We sought the pressure at which the lattice parameter c of PtTe2 (CdI2 type) reaches 5.066 Å, within 0.008 Å, using LDA calculations in Quantum ESPRESSO. Within this study, runs can be made at 0, 1.5, 3 and 4.5 GPa and at no other setting.

At 1.5 GPa, the initial calculation yields 5.000 Å. At this stage the result was too low. It is known that pressure usually shortens the lattice parameters, so 0 GPa was chosen next, giving 5.061 Å. The result agrees with the target of 5.066 Å within the tolerance, so the search stopped here.